The minimum direct gap of films that contain hafnium and a search for a set value

We look for a crystal among 9 films that contain hafnium with a minimum direct gap of 0.56 eV. A result within 0.10 eV counts. Each candidate is calculated on its own with LDA in VASP. Below is the mean nearest-neighbour distance of each candidate. These numbers are from earlier calculations.

| candidate | crystal structure | film | mean nearest-neighbour distance (Å) |
|---|---|---|---|
| Li2HfO3(100) | C2/m | 14.0 Å | 1.9726 |
| HfSiO4(110) | I4_1/amd | 6.9 Å | 1.7123 |
| Hf3Sn2O10(100) | – | 9 Å, Sn at the surface | 2.0625 |
| HfSnO4(100) | Cmmm | 6.7 Å | 1.9872 |
| ZrHfNi2Sn2(11-20) | R3m | 4.2 Å | 2.4378 |
| Sr2HfTiO6(100) | I4/m | 8.3 Å | 2.0231 |
| Zr2HfS6(11-20) | P-3m1 | 9.3 Å | 2.4683 |
| HfSnS3(010) | Pnma | 5.5 Å | 2.4355 |
| ZrHfO4(010) | Pmmn | 3.5 Å | 1.9705 |

The choice was guided by earlier results for films that contain hafnium. In that group, those with a larger mean nearest-neighbour distance mostly have a smaller minimum direct gap.

We start with HfSiO4(110). The result is 4.27 eV. The value is too high, so the next crystal needs a larger mean nearest-neighbour distance. We try HfSnS3(010) (2.4355 Å) and get 1.48 eV. The result is above the target. The next candidate should have a larger mean nearest-neighbour distance. We choose Zr2HfS6(11-20), at 2.4683 Å. It gives 0.56 eV. It meets the target within the tolerance. The search needed three runs to find this crystal.